# Finding the share of As replaced by Sb that gives AlTlAsP (P3m1) the volume per atom we want

Which share of As replaced by Sb gives AlTlAsP (P3m1) a volume per atom of 27.725 Å³, to within 0.100 Å³? We find out by calculating with PET-MAD-S 1.6 in UPET. The runs are limited to 0, 25, 50, 75 and 100 %, and nothing in between.

Our first try is at 25 %, and it comes out at 25.897 Å³. We're below the target, but with a single run we can't tell which direction helps. So we run at 75 % and get 27.320 Å³.

If we draw a straight line through the last two points, it reaches the target near 89 %. We run the closest available setting, 100 %, and get 28.035 Å³. The results for the neighbouring settings 75 % and 100 % straddle 27.725 Å³, but neither comes within the tolerance. 100 % is the closer of the two and gives 28.035 Å³. Joining the two results with a straight line, we reach 27.725 Å³ at about 89 %.

Below, the runs appear in the order we made them, each one as described above.

| share replaced (%) | volume per atom (Å³) |
|---|---|
| 25 | 25.897 |
| 75 | 27.320 |
| 100 | 28.035 |